Controlling the volume per atom of AuGe4 (Ccce) by biaxial strain in the (010) plane

For AuGe4 (Ccce), we seek the biaxial strain in the (010) plane at which the volume per atom comes to 18.857 Å³ within 0.030 Å³, using r2SCAN calculations in the unnamed code. Calculations are available only at -1.2, 0, +1.2 and +2.4 %, so the answer must be chosen from these settings.

In the first run, at 0 %, the value obtained is 19.017 Å³. The value so far is too high. Since stretching a crystal usually gives it more volume, the next run uses -1.2 %, which gives 18.852 Å³. The target of 18.857 Å³ is thereby reached within the tolerance, after two runs in total. By interpolation, a value of precisely 18.857 Å³ is expected near -1.16 %.